### Finding the pressure that gives Mg (hcp) its wanted lattice parameter c

The task: find the pressure that gives Mg (hcp) a lattice parameter c of 4.908 Å, within 0.010 Å. We use r2SCAN in the unnamed plane-wave code. Only the settings 0, 2, 4, 6 and 8 GPa are available for a run, and the search stays within them.

Starting at 0 GPa, we find 5.106 Å. The current result is too high. Since pressure usually shortens the lattice parameters, the next run moves to 4 GPa, which gives 4.966 Å. A linear estimate gives about 5.7 GPa. Since 6 GPa is the nearest available setting, we run it and get 4.910 Å. This lies within the tolerance, so the search stops after three runs.